Task: among 10 crystals of three elements, find one whose effective electron mass is 0.160 mₑ, within 0.040 mₑ. The effective electron mass comes from RPBE calculations in VASP, done one at a time. The structures were relaxed with a different method, PBE, before these calculations.

The table below gives the band gap of every candidate, taken from earlier calculations.

| candidate | structure | band gap (eV) |
|---|---|---|
| SiGe5N8 | R-3m | 2.111 |
| AgReO4 | I4_1/a | 2.499 |
| Ge2SnN4 | I-42d | 0.851 |
| CuBF4 | Cmcm | 2.078 |
| AlGaS3 | R3c | 1.481 |
| NaReO4 | I4_1/a | 3.783 |
| Cs5Ca2As3 | I4/mmm | 0.318 |
| Cd2SeS | Cm | 0.911 |
| Si3SnO8 | C2 | 3.585 |
| ZrHf3O8 | C2/c | 4.458 |

For crystals of three elements, earlier results show that the effective electron mass is mostly larger where the band gap is larger. This helps in choosing which candidate to try. For a start, SiGe5N8 is taken. Its effective electron mass is 0.214 mₑ. That is too high, so the next candidate has a smaller band gap: CuBF4, with 2.078 eV. It gives 0.786 mₑ. The result for CuBF4 moved away from the target, against the rule of thumb. So the band gap is not all that counts. The search goes on. Since the value is too high, Cd2SeS is chosen next for its smaller band gap, 0.911 eV. It gives 0.103 mₑ. The value lies below the target, so the next candidate needs a larger band gap. AlGaS3, with 1.481 eV, gives 0.165 mₑ. This crystal is the one that was looked for, and the search ends after four runs.